Calculations with vdW-DF-cx in VASP were used to determine the biaxial strain in the (10-10) plane at which the strain normal to the plane of Cr2AlC (P6_3/mmc) reaches 1.185 %, within 0.100 %. No settings other than -2, -1, +1 and +2 % were considered in the calculations.

At +1 %, the first run yields -0.529 %.

The next run used -2 %, which gave 1.183 %. This setting was chosen on the side indicated by physics, since a crystal that is stretched in a plane usually gets thinner across it and the preceding value was too low. This value lies within the tolerance, so the search was concluded after two runs.